Objective: identify which of 9 films that contain aluminium has a minimum direct gap of 1.213 eV, within 0.060 eV. The minimum direct gap is calculated for one candidate at a time with PBE in GPAW 26.7.0. Table: mean nearest-neighbour distance of each candidate, taken from earlier calculations.

| candidate | crystal structure | film | mean nearest-neighbour distance (Å) |
|---|---|---|---|
| Ga3AlAs4(11-20) | P3m1 | 6.1 Å | 2.470 |
| Al6SbAs4P(010) | Cm | 18.4 Å | 2.455 |
| GaAlAs2(100) | P-4m2 | 18.3 Å | 2.478 |
| AlInO3(100) | C2/m | 12.8 Å | 1.866 |
| Al2InAs2P(100) | Imm2 | 8.2 Å | 2.449 |
| Al4As3F3(010) | Cm | 5.9 Å | 2.074 |
| AlCuS2(110) | I-42d | 7.6 Å | 2.240 |
| Al2O3(0001) | R-3c | 8.7 Å | 1.814 |
| Al5AsP4(100) | I-4 | 13.2 Å | 2.369 |

Earlier results for films that contain aluminium show that those with a larger mean nearest-neighbour distance mostly have a smaller minimum direct gap. This guides the choice of candidates.

Starting with AlCuS2(110), the calculation yields a minimum direct gap of 1.886 eV. To lower the result, Al2InAs2P(100) is chosen, whose mean nearest-neighbour distance is larger (2.449 Å). Its value is 1.565 eV. Above target. Selecting a larger mean nearest-neighbour distance: GaAlAs2(100), mean nearest-neighbour distance 2.478 Å, result 1.136 eV. Since the value falls short of the target, the search moves to a smaller mean nearest-neighbour distance. Al6SbAs4P(010), at 2.455 Å, gives 1.251 eV. The result agrees with the target of 1.213 eV within the tolerance. This crystal is therefore the one sought, found after four runs.